Search over share of Sb replaced by As for a target lattice parameter b in Bi2Sb2Te3Se3 (Cm)

We search for the share of Sb replaced by As at which the lattice parameter b of Bi2Sb2Te3Se3 (Cm) reaches 4.105 Å within 0.007 Å, computing each run with PET-OMat-S+D3(BJ) in UPET 0.3.1. The setup permits runs at 0, 25, 50, 75 and 100 %. No intermediate or further settings enter the calculation.

We start at 0 % and obtain 4.217 Å. With the first setting at the edge of the range and its value too high, the search has only one direction to go. It proceeds to 50 %, which gives 4.147 Å. A straight line through the last two runs reaches the target at about 80 %. The nearest available setting is 75 %, and it gives 4.109 Å. The value falls within the tolerance. We stop the search.

We collect every run from the steps above in the following table, in the order of execution.

| share replaced (%) | b (Å) |
|---|---|
| 0 | 4.217 |
| 50 | 4.147 |
| 75 | 4.109 |